The aim is the pressure that brings the volume per atom of Li2Nb4O11 (C2/m) to 12.6 Å³ within 0.1 Å³. The calculations use PBE+D3(BJ) in the unnamed code. Calculations are available only at 0, 3, 6, 9 and 12 GPa.

Starting at 6 GPa, we obtain 12.1 Å³. It is known that pressure lowers the volume per atom. As the result was too low, the search moved to 3 GPa and obtained 12.6 Å³. With this, the search for 12.6 Å³ is complete after two runs.